The task is to determine the strain along [001] under uniaxial stress that brings the mean nearest-neighbour distance of Al3In3As5P (Cm) to 2.4890 Å ± 0.0020 Å, by calculations with PET-MAD-S 1.6 in UPET. Calculations are available only at -4.5, -3, -1.5 and 0 %.

At 0 %, the starting point, the result is 2.4941 Å. The value so far is too high. Since stretching a crystal usually moves its atoms apart, the next setting is -3 %. It gives 2.4775 Å. The last two runs, joined by a straight line, meet the target near -0.9 %. Of the available settings, -1.5 % is closest. It gives 2.4856 Å. No available setting reaches the target of 2.4890 Å within the tolerance. It lies between the results for the neighbouring settings -1.5 % and 0 %. The closer of these is -1.5 %, which gives 2.4856 Å. By linear interpolation, the target would be reached at about -0.9 %.